# Effect of biaxial strain in the (001) plane on the band gap of KNaMgF4 (I4mm), with a target value in view

At which biaxial strain in the (001) plane does the band gap of KNaMgF4 (I4mm) reach 6.334 eV, within 0.010 eV? I answer this with PBE+rVV10L calculations in VASP. Before these calculations, all structures were relaxed with PBEsol. I can run calculations only at the following settings: -3.6, -2.4, -1.2 and 0 %.

I start at 0 % and obtain 6.074 eV. My first run used the setting at one end of the range, and its result came out too low. That leaves only settings on one side, so I ran −1.2 % next, which gives 6.159 eV. The linear estimate from the last two runs is about −3.7 %. I run the closest setting, −3.6 %, and get 6.330 eV. This result lies within the tolerance of the target, and I stop after three runs.